Using LAMMPS with MEAM, we search for the biaxial strain in the (100) plane that brings the volume per atom of Al4CoNi3 (Pmmm) to 12.015 Å³ within 0.010 Å³. The accessible settings are restricted to -1, 0, +1 and +2 %.

We begin at 0 % and obtain 11.894 Å³. The value is too low. Since stretching a crystal usually gives it more volume, the next setting is +1 %, which gives 11.990 Å³.

The step went the right way but not far enough, so +2 % follows. It gives 12.050 Å³. No available setting reaches the target of 12.015 Å³ within tolerance. The results for the neighbours +1 % and +2 % lie on either side, with +1 % closest at 11.990 Å³. A straight line between them meets the target at about +1.4 %.